Screening films with (001) faces by electron affinity

I have 10 films with (001) faces to choose from and want one with an electron affinity of 4.5 eV, within 0.1 eV. The electron affinity is calculated with PBE in Quantum ESPRESSO 7.5, candidate by candidate. From earlier calculations I already know the band gap of each candidate:

| candidate | crystal structure | film | band gap (eV) |
|---|---|---|---|
| NaTaO3(001) | Pnma | 5.5 Å | 3.52 |
| MgS(001) | rock salt | 15.7 Å | 2.79 |
| Ag2CO3(001) | P2_1/m | 10.0 Å | 1.10 |
| NaBiO2(001) | C2/c | 4.8 Å | 2.38 |
| RuTe2(001) | Pa-3 | 12.9 Å | 0.30 |
| BiF3(001) | Pnma | 7.6 Å | 4.42 |
| Hf2S3O(001) | P2_1 | 13.1 Å | 1.54 |
| Si(001) | diamond | 4.1 Å, H-capped | 2.31 |
| PbF2(001) | Pnma | 11.5 Å | 4.37 |
| CaSe(001) | rock salt | 8.9 Å | 2.28 |

Earlier results for films with (001) faces show that those with a larger band gap mostly have a smaller electron affinity. I use this to guide my choice.

I start with Hf2S3O(001), whose electron affinity comes out as 3.8 eV.

The result lies below the target. Next I take RuTe2(001), with a smaller band gap of 0.30 eV, and obtain 4.5 eV.

With this crystal I have found the one with 4.5 eV, after two runs in all.